Tuning the lattice parameter b of Pd2SiGe (Cm) by share of Pd replaced by Pt

Calculations with MACE-MPA-0 in MACE are used to find at which share of Pd replaced by Pt the lattice parameter b of Pd2SiGe (Cm) equals 6.85 Å, within 0.02 Å. Calculations are available only at 0, 25, 50, 87.5 and 100 %.

The calculation at 50 %, the first in the series, gives 7.17 Å. As the value exceeds the target and the direction is not yet known, the next run is at 100 %. It gives 7.33 Å.

The direction was wrong, so the search turns around to 0 %. It gives 6.84 Å. That is close enough to the target of 6.85 Å, and the search stops here.